**Screening crystals of space group Cmcm for a target maximum instantaneous d-shell moment**

Calculations with PBEsol+DMFT in w2dynamics, one candidate at a time, look for a maximum instantaneous d-shell moment of 1.069 μB within 0.040 μB among 15 crystals of space group Cmcm. Structures were relaxed beforehand with r2SCAN. The calculations assume a paramagnet at 600 K.

Earlier calculations give the maximum lasting d-shell moment of each candidate:

```
candidate	max. lasting moment of a d shell (μB)
TiSi	0.06
HfTi2AlN	0.12
Ta3Mo	0.10
Ti2AlO5	0.22
VGa	0.28
SrPdS2O	0.16
Nb3Mo	0.13
CrB	0.22
NbSi	0.09
MnPbO2	3.65
Ni2W	0.03
VSi2	0.22
Rh2W	0.07
W3Mo	0.04
V3Mo	0.37
```

Among crystals of space group Cmcm, those with a larger maximum lasting d-shell moment have mostly had a larger maximum instantaneous d-shell moment in earlier results, which guides the search. Candidate 1 is NbSi, with a maximum instantaneous d-shell moment of 1.723 μB. Above the target, so a smaller maximum lasting d-shell moment is tried next. Ni2W, at 0.03 μB, gives 1.046 μB. Close enough to 1.069 μB, so this is the crystal sought.